# Finding the biaxial strain in the (0001) plane at which In4Te2SeS (P3m1) reaches a set minimum direct gap

Question: at which biaxial strain in the (0001) plane does the minimum direct gap of In4Te2SeS (P3m1) reach 0.185 eV, within 0.010 eV? I answer it with PBE+D3(BJ) calculations in GPAW. My calculations are restricted to -1.5, -0.75, 0 and +0.75 %, so the answer has to come from those runs.

First run at 0 %: 0.251 eV.

Too high. With a single run I cannot tell the direction, so I make a second run at +0.75 %, which gives 0.178 eV. The result matches the target of 0.185 eV closely enough, so I end the search.